We search among 13 crystals that contain oxygen for one with a volume per atom of 10.7 Å³ within 0.5 Å³, computing one candidate at a time with optB88-vdW in SIESTA.

The mean atomic mass is already known for every candidate. The table lists it:

\begin{tabular}{lr}
\hline
candidate & mean atomic mass (u) \\
\hline
Li5AgSO2 (P4/mmm) & 23.0 \\
CsO2 (I4/mmm) & 55.0 \\
BaSrHf2O6 (P4/mmm) & 67.8 \\
SiO2 (P6\_222) & 20.0 \\
MgGeO3 (C2/m) & 29.0 \\
Mg3ZnO4 (R-3m) & 25.3 \\
LaYO3 (P-3m1) & 55.2 \\
Sr2NbSnO6 (I4/m) & 48.3 \\
K4Sb2O5 (Amm2) & 43.6 \\
Ca3SnO (Pm-3m) & 51.0 \\
Sr3SnO (Pm-3m) & 79.5 \\
BaCaTi2O6 (P4mm) & 36.9 \\
TcWO6 (P4/mmm) & 47.1 \\
\hline
\end{tabular}

For crystals that contain oxygen, earlier results link a higher mean atomic mass with a larger volume per atom in most cases. The next choice relies on this.

Candidate one is Mg3ZnO4, which yields 9.7 Å³. The result lies below the target. We move to a higher mean atomic mass and choose MgGeO3 (29.0 u), which yields 10.6 Å³. The result lies within the tolerance. We take this crystal as the answer and end the search.